This page tracks a search among 13 crystals of space group P-3m1. The goal is a Debye temperature of 380.8 K, give or take 10.0 K. Candidates are calculated one by one with PET-OMat-S in UPET.

We already have mean nearest-neighbour distances for all candidates from earlier calculations. They are listed below.

\begin{tabular}{lr}
\hline
candidate & mean nearest-neighbour distance (Å) \\
\hline
CaMg2Bi2 & 3.0315 \\
Fe3Co4Ni2Sn3 & 2.5700 \\
Fe2Co3Ge & 2.4545 \\
CdAuSn2 & 2.8715 \\
CrPtTe2 & 2.8118 \\
MgPb2S3 & 2.8283 \\
VMnAs2 & 2.5002 \\
Ga2Pt9Sn & 2.7847 \\
TiNb3Al2Cu6 & 2.6296 \\
Co2NiRu3 & 2.4367 \\
PdRu4 & 2.6520 \\
NiPd5 & 2.6758 \\
BaCaLi2As2 & 2.8490 \\
\hline
\end{tabular}

We pick candidates using earlier results for crystals of space group P-3m1. In that group, a larger mean nearest-neighbour distance mostly means a lower Debye temperature. First up is CaMg2Bi2, with a Debye temperature of 203.4 K. Below target. The next choice is NiPd5, with a smaller mean nearest-neighbour distance of 2.6758 Å. Its result is 278.4 K. Since the value is too low, we look for a smaller mean nearest-neighbour distance. VMnAs2 has 2.5002 Å. It gives 383.4 K. This crystal matches the target within the tolerance. The search is done.